This section looks for a crystal among 9 crystals of two elements whose Young's modulus is 52.8 GPa, within 9.0 GPa. Candidates are calculated one after another with MACE-MPA-0 in MACE 0.3.16.

The table below lists the volume per atom of each candidate, taken from earlier calculations.

```
candidate	structure	volume per atom (Å³)
MgTe	zinc blende	34.15
Sn5C3	P-43m	20.36
FePd	NiAs type	14.07
CeO	rock salt	15.49
Mo3Ge	Pm-3n	15.32
AlN	Pa-3	10.11
Ru3W	Cu3Au type	14.58
NbMo	CsCl type	16.90
TiCo	CsCl type	13.27
```

Within crystals of two elements, earlier results point to a lower Young's modulus for those with a larger volume per atom, in most cases. This serves as a guide in the search.

The first candidate is NbMo, and its Young's modulus comes out as 194.4 GPa. The result exceeds the target. Moving to a larger volume per atom, the next candidate is Sn5C3 (20.36 Å³), which gives 85.2 GPa. Too high. The search turns to MgTe, whose volume per atom of 34.15 Å³ is larger, and finds 31.4 GPa. No crystal was found. The search rule, together with the values computed so far, places the wanted volume per atom between 20.36 Å³ and 34.15 Å³. None of the candidates not yet computed lies in this window. For reference, the nearest result was that of MgTe: 31.4 GPa.